We search for the pressure that sets the lattice parameter b of SiGeSn2O8 (Cmmm) to 6.4389 Å within 0.0040 Å. Each run uses PBEsol in the unnamed code. Calculations are available only at 0, 2, 4 and 8 GPa.

Our first run uses 0 GPa and returns 6.4879 Å. The current result is too high. It is known that pressure usually shortens the lattice parameters. This points to 4 GPa, which yields 6.4416 Å. The search is complete after two runs, as this result lies within the tolerance.